At which thickness of a film with (11-20) faces does the density of states near the Fermi level of NbWCN (P3m1) reach 0.47 states/eV per atom, within 0.01 states/eV per atom? Calculations with r2SCAN+SOC in the unnamed plane-wave code answer this. The crystal structures were relaxed beforehand with r2SCAN. Runs are possible at 4.4, 5.8, 7.3 and 8.7 Å and at no other setting.

The first run, at 7.3 Å, gives 0.51 states/eV per atom. The value is above the target. With only one run, the direction is not yet known, so we try 4.4 Å as well and obtain 0.72 states/eV per atom.

The last step went the wrong way, so the next run is at 8.7 Å, on the other side. It gives 0.47 states/eV per atom. This is within the tolerance of the target, so the search ends here.